### Selecting from crystals that contain oxygen by band gap

Which of 14 crystals that contain oxygen has a band gap of 1.050 eV, within 0.100 eV? The band gap is calculated for one candidate at a time with PBEsol in Quantum ESPRESSO. From earlier calculations, the formation energy of every candidate is already known, as listed below.

| candidate | formation energy (eV/atom) |
|---|---|
| NbCuO3 (C2/m) | −2.00 |
| SrFeCO2 (P4/mmm) | −0.87 |
| HfGeO3 (R3m) | −2.57 |
| KNaTaNbO6 (F-43m) | −2.65 |
| YCuSO (R3m) | −1.95 |
| VFeO4 (Cmmm) | −1.91 |
| WMoO6 (Cmmm) | −2.04 |
| Ga2InCuO4 (P-6m2) | −1.45 |
| ReWO6 (Fm-3m) | −1.95 |
| BaSrTiSnO6 (I-4) | −2.77 |
| Ba4HfTi2SnO12 (Amm2) | −3.06 |
| NaGaGe2O6 (C2/c) | −1.84 |
| RuPbO3 (cubic perovskite) | −0.99 |
| LiLaTi2O6 (P4/mmm) | −3.12 |

Since earlier results for crystals that contain oxygen show a smaller band gap mostly where the formation energy is higher, the candidates are chosen with this in mind.

1. Starting with RuPbO3, the calculation gives 0.000 eV.
2. Too low. Moving to a lower formation energy, the next choice is Ga2InCuO4 (−1.45 eV/atom), which yields 0.000 eV.
3. Since the result is too low, the next candidate has a lower formation energy. NbCuO3, with −2.00 eV/atom, gives 1.082 eV.

This is the crystal that was looked for, and the search ends here.